Mean nearest-neighbour distance of V3Si (Pm-3n) as a function of pressure

This search uses PBEsol in Quantum ESPRESSO to find out at which pressure the mean nearest-neighbour distance of V3Si (Pm-3n) comes to 2.363 Å, within 0.002 Å. For this, the options are 0, 4, 8 and 12 GPa, with nothing outside that list.

At 0 GPa, the first result is 2.393 Å. 4 GPa comes next, because the value is too high and pressure usually brings the atoms closer together. This run gives 2.378 Å. The last two runs, joined by a straight line, suggest about 8.0 GPa. At 8 GPa, the nearest setting on offer, the result is 2.364 Å. Close enough to 2.363 Å, so no further runs are needed.

All of the runs above appear in the following table, in order of execution.

<table>
<tr><th>pressure (GPa)</th><th>mean nearest-neighbour distance (Å)</th></tr>
<tr><td>0</td><td>2.393</td></tr>
<tr><td>4</td><td>2.378</td></tr>
<tr><td>8</td><td>2.364</td></tr>
</table>